## Minimum direct gap of BiBrO (P4/nmm) as a function of biaxial strain in the (001) plane

We look for the biaxial strain in the (001) plane at which BiBrO (P4/nmm) has a minimum direct gap of 2.11 eV, within 0.01 eV. The runs use PBE+D3(BJ) in VASP 6.6.1. Runs can be carried out at 0, +0.8, +1.6 and +2.4 % and at no other setting.

The first run, at 0 %, gives 2.37 eV. The first run used a setting at one end of the range, and its value was too high. Only settings on one side remain, so the next run uses +0.8 %. It gives 2.27 eV.

The linear estimate from the last two runs is about +2.08 %. The next run is at the nearest setting, +2.4 %, and gives 2.11 eV. The tolerance is met, so no further run is needed.